This search covers 13 crystals that contain mercury. The target maximum zone-centre phonon frequency without LO shift is 280.7 cm⁻¹, within 10.0 cm⁻¹. Candidates are calculated one after the other with PBE+D3(BJ) in Quantum ESPRESSO. Table: mean nearest-neighbour distance for each candidate, from earlier calculations.

| candidate | structure | mean nearest-neighbour distance (Å) |
|---|---|---|
| CdHgBr4 | P-4m2 | 2.649 |
| Hg3SeS2 | C2 | 2.429 |
| CdHgCl4 | C2/m | 2.667 |
| CdHgI2Br2 | P-4m2 | 2.743 |
| HgO | Pnma | 2.041 |
| Cs2HgSe | Heusler | 3.703 |
| HgPbTeSe | P6_3mc | 2.810 |
| Cs2HgTe | Heusler | 3.850 |
| HgPbSe2 | R3m | 2.718 |
| HgS | P3_221 | 2.400 |
| HgF2 | fluorite | 2.430 |
| HgI2 | P4_2/nmc | 2.834 |
| CdHgI4 | C2/m | 3.009 |

Earlier data on crystals that contain mercury: mean nearest-neighbour distance and maximum zone-centre phonon frequency without LO shift mostly move in opposite directions. So a larger mean nearest-neighbour distance points to a lower maximum zone-centre phonon frequency without LO shift. This guides the selection. Start with Cs2HgSe. The run gives 77.7 cm⁻¹. This is too low. The next choice is CdHgI4, whose mean nearest-neighbour distance is smaller, at 3.009 Å. It gives 122.8 cm⁻¹. The last result is too low, so the search moves to a smaller mean nearest-neighbour distance. Hg3SeS2 (2.429 Å) gives 323.1 cm⁻¹. A straight line through the last two results puts the target at a mean nearest-neighbour distance of about 2.552 Å. Of the candidates left, CdHgBr4 comes nearest with 2.649 Å, and it gives 188.3 cm⁻¹. A straight line through the last two results puts the target at a mean nearest-neighbour distance of about 2.498 Å. Closest among those left is HgF2 (2.430 Å), which gives 226.9 cm⁻¹. Search ended. Based on the results so far and the search rule, the wanted crystal should have a mean nearest-neighbour distance between 2.429 Å and 2.430 Å. No untried candidate lies in this range. The closest result was that of Hg3SeS2, with 323.1 cm⁻¹.